Calculations with PBE in CP2K are used to search 15 crystals that contain hafnium for one with a formation energy of −1.00 eV/atom, within 0.10 eV/atom. Only one candidate is calculated at a time.

For each candidate, the volume per atom has been calculated previously. These values are collected in the table.

| candidate | structure | volume per atom (Å³) |
|---|---|---|
| Na5Li3HfO6 | R3 | 12.190 |
| HfTi2MoSi4 | Pmmm | 15.326 |
| HfTi2GeO8 | P2 | 12.176 |
| HfTiN2 | Pmmn | 10.623 |
| Hf2Nb3CN4 | Immm | 11.345 |
| HfTi2NbO8 | C222 | 12.808 |
| SrHfAl2O6 | R32 | 10.514 |
| Hf2NbC3 | Immm | 12.053 |
| HfTi3As3C | R3m | 16.108 |
| Hf2SiGeS2 | P-4m2 | 17.092 |
| HfW3Se8 | P1 | 20.549 |
| Zr2Hf2C3N | R-3m | 12.616 |
| Hf3Nb3Al2C4 | P3m1 | 14.316 |
| NaLaHf2O6 | P4/mmm | 13.625 |
| HfVS4 | R-3m | 18.411 |

Earlier results for crystals that contain hafnium show a tendency for a larger volume per atom to go with a higher formation energy, and this tendency guides the search.

For HfTi2GeO8, taken first, the formation energy comes out as −2.76 eV/atom. Since the result falls short of the target, the next candidate should have a larger volume per atom. Hf2SiGeS2 is chosen (17.092 Å³), and −1.16 eV/atom is obtained. A straight-line estimate gives a volume per atom of approximately 17.584 Å³ for the target. Of the candidates left, HfVS4 lies nearest, at 18.411 Å³, and a value of −0.91 eV/atom is found. This result is within the tolerance of the target, so the search among the crystals is complete.